At which pressure does V2Zn2O7 (C2/m) attain a minimum direct gap of 2.066 eV (tolerance 0.020 eV)? This is addressed with PBE calculations performed in GPAW. Calculations are available only at the following settings: 0, 3, 6 and 12 GPa.

The search starts at 0 GPa, giving 2.461 eV. An extreme setting was tried first. Its result was too high, which leaves only the settings on one side of it. Of these, 3 GPa is run next and gives 2.195 eV. The change was in the right direction but insufficient. Continuing to 6 GPa gives 2.123 eV. The step went the right way but fell short. A run further on, at 12 GPa, yields 2.068 eV. The target of 2.066 eV is thus reached within tolerance after four runs.

The table below lists every run in the sequence in which it was carried out.

| pressure (GPa) | minimum direct gap (eV) |
|---|---|
| 0 | 2.461 |
| 3 | 2.195 |
| 6 | 2.123 |
| 12 | 2.068 |